Among 10 crystals that contain tantalum, the aim is to find one whose elastic constant C44 equals 139 GPa to within 4 GPa. Candidates are calculated one after another with PET-MAD-S 1.6 in UPET.

For each candidate, the formation energy is known from earlier calculations and is given below.

```
candidate,structure,formation energy (eV/atom)
TaNb2AlW4,P4/mmm,0.0002
TaRuGe,P-6m2,-0.3750
Ti2TaW,Heusler,0.0673
TaSnC2,P6_3mc,0.3645
Ta4Cu3,P6/mmm,0.0202
Hf2TaNbC4,P4/mmm,-0.9243
TaNb6P7,R-3m,-0.6626
Ta4SiC3,P6_3/mmc,-0.6859
TaVRu2,P4/mmm,-0.3300
TaNbWC3,I4mm,-0.3998
```

For crystals that contain tantalum, earlier results indicate that the formation energy and the elastic constant C44 mostly move in opposite directions: a higher formation energy tends to accompany a smaller value of elastic constant C44. The choice of candidates follows this.

1. First, TaRuGe is calculated, giving an elastic constant C44 of 29 GPa.
2. The result lies below the target. The search therefore moves to Ta4SiC3, whose formation energy is lower at -0.6859 eV/atom, and obtains 175 GPa.
3. The last two results, joined by a straight line, point to a formation energy of about -0.6092 eV/atom. TaNb6P7, with -0.6626 eV/atom, is the closest remaining candidate and gives 74 GPa.

Taken together with the rule that guided the search, the results so far place the formation energy of the wanted crystal between -0.6859 eV/atom and -0.6626 eV/atom. None of the untried candidates has a formation energy in that interval, so the search ends here after three runs. The closest result was that of Ta4SiC3, at 175 GPa.